For Al3GaSb4 (P-43m), the question is at which share of Sb replaced by As the shear modulus reaches 33.76 GPa, within 0.50 GPa. Calculations with PBEsol in GPAW answer it one run at a time. It helps to keep in mind that the calculations cover just 0, 25, 50, 75 and 100 %, and nothing beyond these settings.

Starting at 75 %, the calculation returns 36.64 GPa. The value is above the target, but from one run we cannot yet tell which way the setting should change. A second run at 25 % gives 31.58 GPa.

A straight line through the last two runs reaches the target at about 47 %. The nearest available setting is 50 %, which gives 33.89 GPa. The value now falls within the accepted range around the target, so the search is complete after three runs.

A summary of all these runs, in the order in which they were made, is given in the table.

| share replaced (%) | shear modulus (GPa) |
|---|---|
| 75 | 36.64 |
| 25 | 31.58 |
| 50 | 33.89 |